Selecting from crystals that contain calcium by band gap

This example searches 13 crystals that contain calcium for a band gap of 2.07 eV, within 0.20 eV. Using VASP with HSE06, we calculate the candidates one by one. Before these calculations, the structures had been relaxed with another method, PBEsol. Each candidate's mean atomic mass is known in advance. The values are as follows.

```
candidate,mean atomic mass (u)
CaAuP (half-Heusler),89.34
CaYGeH (P-6m2),50.66
CaHfS3 (P3m1),62.95
SrCaPb2O6 (P4/mmm),63.81
BaCaMg4Sb4 (P2/m),76.17
CaCl2 (Pnnm),36.99
BaCa2As2 (Cmc2_1),73.47
CaAuAs (half-Heusler),103.99
CaHfAl2O6 (R32),36.85
Ca2NiPtO6 (P-3m1),42.99
Ca2GaAgTe4 (I-42m),96.02
CaTi2PbO6 (R3m),43.90
CaAuAs (P6_3mc),103.99
```

The choice is guided by earlier results for crystals that contain calcium. In these, a higher mean atomic mass mostly comes with a smaller band gap.

We begin with SrCaPb2O6. Its band gap comes out as 0.00 eV. As the value falls short of the target, a crystal with a lower mean atomic mass is chosen next. This is Ca2NiPtO6, at 42.99 u, and the result is 2.54 eV. Joining the last two results with a straight line points to a mean atomic mass near 46.84 u. The closest remaining candidate is CaTi2PbO6, at 43.90 u, which yields 3.63 eV. The rule of thumb does not hold for CaTi2PbO6, whose result lies further from the target. Clearly more than the mean atomic mass counts here, and we continue. Because the result is too high, CaHfS3 is calculated next, as its mean atomic mass of 62.95 u is higher. It gives 2.01 eV. This crystal therefore meets the target, and the search stops after four runs.